Choosing the biaxial strain in its plane for a target electron affinity in SnSe (single layer)

We want to know at what biaxial strain in its plane the electron affinity of SnSe (single layer) comes to 3.71 eV, give or take 0.02 eV. To find out, we run WC in GPAW. Runs can only be done at the following settings: 0, +1.5, +3 and +6 %.

We start at +6 % and get 3.79 eV.

The first run used the setting at one end of the range, and its result was already too high. That leaves only the settings on one side, so the next run uses +3 %, which gives 3.67 eV. Here the search runs out of settings. 3.71 eV lies between what +3 % and +6 % give, but both results are outside the tolerance. The nearer one comes from +3 %, with 3.67 eV. A straight line between the two results suggests about +4.0 % as the setting that would reach the target.